ZrTiN2 (P4/mmm): the biaxial strain in the (001) plane that gives a volume per atom of 10.86 Å³ within 0.02 Å³ is sought. Each run uses PBE in Quantum ESPRESSO. We can compute at -2.4, -1.6, -0.8 and 0 %, and at no setting in between.

Starting at 0 %: 11.00 Å³. Current result: too high. Because stretching a crystal usually gives it more volume, -1.6 % is the setting to try next. The run gives 10.72 Å³.

Straight-line estimate: -0.80 %. Next run at -0.8 %, the nearest available, returns 10.86 Å³. This is within tolerance of the target, so the search ends.